**Locating a required minimum direct gap among crystals that contain magnesium**

This experiment searches 9 crystals that contain magnesium for a minimum direct gap of 3.64 eV, with a tolerance of 0.10 eV. The minimum direct gap of each candidate is obtained separately with G0W0@LDA in ABINIT. The crystal structures had been relaxed beforehand with PBEsol.

The mean atomic mass of each candidate is already known and is listed below.

<table>
<tr><th>candidate</th><th>structure</th><th>mean atomic mass (u)</th></tr>
<tr><td>MgCd2Te2Se</td><td>P3m1</td><td>97.2</td></tr>
<tr><td>MgSe</td><td>rock salt</td><td>51.6</td></tr>
<tr><td>Mg3Te2Se</td><td>P3m1</td><td>67.8</td></tr>
<tr><td>MgHgTe2</td><td>P3m1</td><td>120.0</td></tr>
<tr><td>Na2Mg2CS</td><td>P4mm</td><td>23.1</td></tr>
<tr><td>SrMg2Bi2</td><td>P-3m1</td><td>110.8</td></tr>
<tr><td>MgZnO2</td><td>P-6m2</td><td>30.4</td></tr>
<tr><td>CaMg2BiP</td><td>P3m1</td><td>65.7</td></tr>
<tr><td>MgZnO2</td><td>P3m1</td><td>30.4</td></tr>
</table>

For crystals that contain magnesium, previous results show that the minimum direct gap is mostly smaller where the mean atomic mass is higher. The next candidate is chosen with this in mind. Candidate 1: Mg3Te2Se. Result: 3.00 eV. The result falls short of the target. The next candidate therefore has a lower mean atomic mass: MgSe (51.6 u), which gives 3.58 eV. This crystal is therefore the one sought, and no further candidates are examined.